The maximum zone-centre phonon frequency without LO shift across crystals of space group I4/mmm and the search for a desired value

The question is which of 14 crystals of space group I4/mmm has a maximum zone-centre phonon frequency without LO shift of 518.6 cm⁻¹, to within 20.0 cm⁻¹. The maximum zone-centre phonon frequency without LO shift is calculated for one candidate at a time with UPET 0.3.1 at the PET-OMAD-S level. The table below gives the mean atomic mass of each candidate, which is known in advance.

| candidate | mean atomic mass (u) |
|---|---|
| Al3Ag | 47.20 |
| Sr2Hg | 125.28 |
| CuAuSn | 126.41 |
| Zr2Au | 126.47 |
| Sc3AlN4 | 27.23 |
| BaAl4 | 49.05 |
| TaSi2 | 79.04 |
| V2TlS2 | 74.08 |
| ZnBe3Se2S2 | 39.31 |
| Bi4Sb | 191.54 |
| TaNb2C3 | 67.13 |
| Al6Cu2Ru | 43.34 |
| BaRu2As2 | 97.86 |
| InPd3 | 108.52 |

In earlier results for crystals of space group I4/mmm, the mean atomic masses and maximum zone-centre phonon frequencies without LO shift have mostly moved in opposite directions, a higher mean atomic mass usually meaning a lower maximum zone-centre phonon frequency without LO shift. The selection follows this pattern. Starting with InPd3, one obtains a maximum zone-centre phonon frequency without LO shift of 202.2 cm⁻¹. The value lies below the target, and Sc3AlN4, whose mean atomic mass of 27.23 u is lower, is tried next. The result is 612.6 cm⁻¹. A linear estimate places the target at a mean atomic mass of about 45.85 u, and the remaining candidate nearest to it is Al3Ag, whose mean atomic mass is 47.20 u. Its result is 276.2 cm⁻¹. The two most recent results, taken as lying on a straight line, indicate a mean atomic mass of approximately 32.81 u. ZnBe3Se2S2, with 39.31 u, is closest to this and yields 373.1 cm⁻¹. After four runs, the search ends without a match. The rule that guided it, together with the values obtained, points to a mean atomic mass between 27.23 u and 39.31 u for a target of 518.6 cm⁻¹, but no candidate left untried lies in that range. Of the crystals computed, Sc3AlN4 came closest, with 612.6 cm⁻¹.